A search among crystals of space group C2/m that contain nitrogen for a chosen longitudinal speed of sound

In this section I look among 15 crystals of space group C2/m that contain nitrogen for one whose longitudinal speed of sound is 6.32 km/s, to within 0.07 km/s. Each candidate was calculated in turn with MACE-MPA-0, using MACE. To guide the search, I use the mean atomic mass, which is known for all candidates and given below.

```
candidate   mean atomic mass (u)
V5WN6                      43.55
Ti6CN5                     30.77
Ti2NbVN4                   36.95
Nb3CrN4                    48.34
Zr2Ti3N5                   39.61
Zr3Hf2N5                   70.07
ZrMo2N3                    54.19
Zr2Ti2NbN5                 44.11
Zr4Cr3N7                   44.21
Hf5TiN6                    85.36
ZrHf2TiN4                  69.01
TaNb4N5                    62.26
Sc3AlIn2N6                 39.63
Zr4Nb2N3                   65.86
TaNb3N4                    64.46
```

Earlier results for crystals of space group C2/m that contain nitrogen show that those with a higher mean atomic mass mostly have a lower longitudinal speed of sound. I use this to guide the choice of the next candidate.

A first calculation, for Zr4Cr3N7, gives 7.25 km/s.

This is too high, so I turned to a crystal with a higher mean atomic mass: TaNb4N5, whose mean atomic mass is 62.26 u. It gives 6.32 km/s.

This crystal is the one sought, and two runs were enough to find it.